## Selection of a crystal with a chosen density from crystals that contain molybdenum

The goal is a crystal with a density of 5.97 g/cm³, within 0.10 g/cm³, from among 14 crystals that contain molybdenum. Each candidate is computed separately using r2SCAN+D3(BJ) in VASP 6.6.1.

The table gives the known mean atomic mass for every candidate.

```
candidate   structure  mean atomic mass (u)
WMo3Se2S6          Cm                 68.50
Mo2SeS3         P-3m1                 61.18
TaMoS4          P-3m1                 67.52
ReMo3Se2S6       P3m1                 68.70
Mo2SeS3          Imm2                 61.18
TaMo3S8          Pmm2                 60.44
VMoS4            C2/m                 45.86
MoTeS          P6_3mc                 85.20
Mo4Te2SeS5         Cm                 73.19
Mo2Te3Se           Pm                108.95
WMo2Se6            Cm                 94.40
NbMoSe4         P-6m2                 84.12
TaW2MoSe8        Pmm2                106.36
Re2Mo2Se7S         Cm                 95.76
```

For crystals that contain molybdenum, earlier results indicate that the density is mostly higher where the mean atomic mass is higher. This serves as a guide.

Starting with Mo2SeS3 (P-3m1), the result is 5.50 g/cm³. The value lies below the target. Next comes ReMo3Se2S6, which has a higher mean atomic mass, namely 68.70 u, and gives 6.22 g/cm³. The last two results, taken on a straight line, point to a mean atomic mass near 66.09 u. The next candidate is therefore TaMoS4, at 67.52 u, which gives 6.00 g/cm³. This is the crystal sought. The search ends after three runs.